The strain normal to the plane of HfMoN2 (P-6m2) should reach -0.94 % within 0.20 %. The biaxial strain in the (0001) plane is varied to find the point. Method: r2SCAN, program: the unnamed code. Calculations can be done for -2, -1, +1 and +2 % and for no other settings.

The first run is at -2 %. It gives 2.10 %.

The value so far is too high. It is known that a crystal that is stretched in a plane usually gets thinner across it. So the next setting is +1 %. It gives -0.90 %.

This is within the tolerance. The search ends here.